## Worked exercise: searching crystals that contain gold for a given density of states near the Fermi level

Our target is a density of states near the Fermi level of 0.819 states/eV per atom, with a tolerance of 0.020 states/eV per atom. The candidates are 13 crystals that contain gold. We compute their densities of states near the Fermi level one by one with PBEsol in GPAW 26.7.0. The geometries used here come from an earlier relaxation with LDA.

The following table lists the mean atomic mass of each candidate, which is known beforehand.

```
candidate           mean atomic mass (u)
Al3CoAu (P3m1)                      67.4
Ag2Au2PdSb (P-4m2)                 139.6
Zn3CoAu (P3m1)                      90.4
CuAuSb2 (Cmmm)                     126.0
Tl3CoAu (P3m1)                     173.8
Co3Au3Sn2 (R3m)                    125.6
Ni2AuPtSi2 (P3m1)                   94.3
InAu2As (Pmn2_1)                   145.9
In3CoAu (P3m1)                     120.1
AgAuSb2 (Cmmm)                     137.1
CoAuPb4 (I422)                     180.8
LaGa3Au (I-4m2)                    109.0
Ga3CoAu (P3m1)                      93.0
```

Earlier results give us a guide for crystals that contain gold. The mean atomic mass and the density of states near the Fermi level mostly rise together in them. So a higher mean atomic mass points to a higher density of states near the Fermi level.

1. Step 1: calculate In3CoAu. The result is 0.319 states/eV per atom.
2. The last result lies below the target. We pick CoAuPb4, since its mean atomic mass of 180.8 u is higher. Its result is 0.801 states/eV per atom.

This lies within the tolerance. The search therefore stops at this crystal.